To find which of 11 crystals that contain phosphorus has an elastic constant C11 of 33 GPa within 4 GPa, calculations with SevenNet-l3i5 in SevenNet 0.13.0 were carried out candidate by candidate.

Earlier calculations have provided the formation energy for each candidate. These values are given below.

```
candidate	structure	formation energy (eV/atom)
Mg2SnPBr3	P4/mmm	-0.9050
AlGa3As2P2	P-4m2	-0.4400
Ge3Sn3P8	R3	0.1883
ScAlP2	P4/mmm	-0.8424
Ga3SbAsP	P3m1	-0.2628
Nb4BPS2	P-3m1	-0.8547
Mg3Ag2P2Se	P4/mmm	-0.4649
Zn2PCl	P-6m2	-0.2346
Al3As2P	P3m1	-0.5493
ZrCuP	P-62m	-0.8458
CaPd2AsP	P4mm	-0.7907
```

Earlier results for crystals that contain phosphorus show that those with a higher formation energy mostly have a lower elastic constant C11. This relation was used to guide the choice of candidates.

The calculation for Zn2PCl, taken first, gave 67 GPa. The target having been exceeded, Ge3Sn3P8 was chosen for its higher formation energy of 0.1883 eV/atom. Its calculation gave 30 GPa. The result matches the target of 33 GPa, and the search among the crystals was ended.